I tried to determine the strain along [0001] under uniaxial stress at which AlInO3 (P6_3/mmc) reaches a volume per atom of 11.076 Å³, allowing a deviation of 0.004 Å³. All runs were done with PBEsol in SIESTA. I could only run the calculations at -1, -0.5, 0, +0.5 and +1 %.

I started at 0 % and got 11.029 Å³. Because stretching a crystal usually gives it more volume, and my value was too low, I tried +0.5 % next and obtained 11.051 Å³. From a linear estimate based on the last two runs, the target should be at about +1.07 %. I ran the closest available setting, +1 %, and got 11.073 Å³. The result is within the tolerance, which ended the search after three runs.